# Reaching a set formation energy in W3MoO12 (P4mm) by adjusting the share of W replaced by Re

For W3MoO12 (P4mm), the share of W replaced by Re is varied until the formation energy reaches −1.88 eV/atom within 0.02 eV/atom. Each run is a PBEsol calculation in GPAW 26.7.0. Results are available for 0, 33.3, 66.7 and 100 %, and nowhere in between.

First, at 100 %: −1.79 eV/atom. A first run at the edge of the range gave a value that was too high. Because settings remain on one side only, 33.3 % is tried next. It gives −2.00 eV/atom.

By a linear estimate from the last two runs, the target lies at about 71 %. Running at 66.7 %, the nearest available setting, gives −1.89 eV/atom. This is within the tolerance, so the search ends here.